The goal is a gap between filled and empty levels of 3.982 eV for ScAl2N3 (Cm), within 0.200 eV. We look for the share of N replaced by C that gives it. The runs use r2SCAN in VASP. There are runs at 0, 5.56, 8.33 and 16.67 %. Those are the only settings we can use.

Start with 5.56 %. The value comes out at 0.995 eV. That is too low. One run does not tell us which way to go, so we try 8.33 %. It gives 0.796 eV. Wrong direction. The next run is at 0 %, on the other side. The result is 3.896 eV. That is close enough to the target. The search took three runs.

Every run described above is in the next table. The rows follow the order of the runs.

| share replaced (%) | gap between filled and empty levels (eV) |
|---|---|
| 5.56 | 0.995 |
| 8.33 | 0.796 |
| 0 | 3.896 |